The question addressed here is which share of Si replaced by Sn gives VCoSi (half-Heusler) a density of 7.316 g/cm³, to within 0.100 g/cm³. Runs are carried out with PBE in VASP. Only the settings 0, 25, 50, 75 and 100 % are available for these runs.

The first run, at 100 %, gives 7.758 g/cm³. Next is 75 %, which gives 7.343 g/cm³. It was chosen because the first run, at an extreme of the range, gave a value above the target, so only one side of the range was left to search. With this the target of 7.316 g/cm³ is met to within tolerance, and no further runs are needed.